Among 11 crystals of three elements, one is sought whose transverse speed of sound equals 2.1 km/s within 0.1 km/s. Each candidate is calculated in turn with PBEsol in Quantum ESPRESSO.

For each candidate, the mean nearest-neighbour distance has already been calculated. These values are given in the table that follows.

```
candidate         structure  mean nearest-neighbour distance (Å)
KZnF3      cubic perovskite                               2.1913
NbRuBi         half-Heusler                               2.7019
Sc3TlC                Pm-3m                               2.4356
AlInO3                  R3m                               1.9379
Na4ICl3               Pm-3m                               2.9361
MgZn2O3               I-4m2                               1.9700
ZrNF           half-Heusler                               2.2301
GaBAs2                P-4m2                               2.2071
La3PbC                Pm-3m                               2.7996
TiSiO4                F-43m                               1.6543
CaMg2Sb2              P-3m1                               2.9161
```

In earlier results for crystals of three elements, those with a larger mean nearest-neighbour distance mostly had a lower transverse speed of sound. The search relies on this trend when choosing candidates.

1. The first calculation is made for CaMg2Sb2 and yields 2.6 km/s.
2. Since the result is above the target, a crystal with a larger mean nearest-neighbour distance is chosen next. This is Na4ICl3, whose mean nearest-neighbour distance is 2.9361 Å, and its result is 2.2 km/s.

This crystal meets the target of 2.1 km/s within the tolerance, and the search ends after two runs.